Crystals that contain lithium screened for a given maximum zone-centre phonon frequency without LO shift

Among 14 crystals that contain lithium, one with a maximum zone-centre phonon frequency without LO shift of 300 cm⁻¹, within 20 cm⁻¹, was sought. Each candidate was calculated in turn with SevenNet-l3i5 in SevenNet 0.13.0.

Earlier calculations had already given the mean nearest-neighbour distance of every candidate. These values are listed below.

| candidate | structure | mean nearest-neighbour distance (Å) |
|---|---|---|
| LiSiBS4 | I-4 | 2.05 |
| Li2Nb2Se3O3 | R3 | 2.23 |
| LiZn2Tl | I4/mmm | 2.87 |
| Li3La2YO6 | C2/m | 1.96 |
| Li2TaNbO6 | Fm-3m | 2.15 |
| Cs2LiLuCl6 | R-3m | 2.81 |
| LiAlS2 | P3m1 | 2.25 |
| Li2NbVS6 | R-3 | 2.39 |
| LiAl | Fd-3m | 2.75 |
| Li2TiTa | Pmm2 | 2.75 |
| CaLiAlCu | F-43m | 2.87 |
| LiNbS3 | R-3 | 2.42 |
| Li5TaO5 | C2/m | 1.99 |
| LiLaSn2O6 | I-42m | 2.15 |

Previous results for crystals that contain lithium indicated that the maximum zone-centre phonon frequency without LO shift mostly fell as the mean nearest-neighbour distance rose, those with a larger mean nearest-neighbour distance having a lower maximum zone-centre phonon frequency without LO shift. The search followed this.

1. LiNbS3 came first and gave a maximum zone-centre phonon frequency without LO shift of 372 cm⁻¹.
2. Too high, so the search moved to a larger mean nearest-neighbour distance, choosing LiAl at 2.75 Å. It gave 376 cm⁻¹.
3. With LiAl, the result moved away from the target despite its mean nearest-neighbour distance. The rule of thumb did not hold here, and the search went on. Being too high, the result pointed to a larger mean nearest-neighbour distance. LiZn2Tl (2.87 Å) was calculated next and gave 294 cm⁻¹.

This was the crystal that was sought, and the search stopped after three runs.